Goal: a mean nearest-neighbour distance of 1.964 Å (tolerance 0.001 Å) for AuO2 (Fmmm), by adjusting the biaxial strain in the (001) plane. Method: rev-vdW-DF2 in VASP. I can only run calculations at the following settings: -3, -1.5, 0, +1.5 and +3 %.

The first run, at 0 %, gave 1.970 Å. The value so far is too high. Since stretching a crystal usually moves its atoms apart, I moved to −3 %, which gave 1.959 Å. From a straight line through the last two runs I expected the target near −1.6 %. The run at −1.5 %, the nearest setting, gave 1.964 Å. The result lies within the tolerance of the target, so no further runs are needed.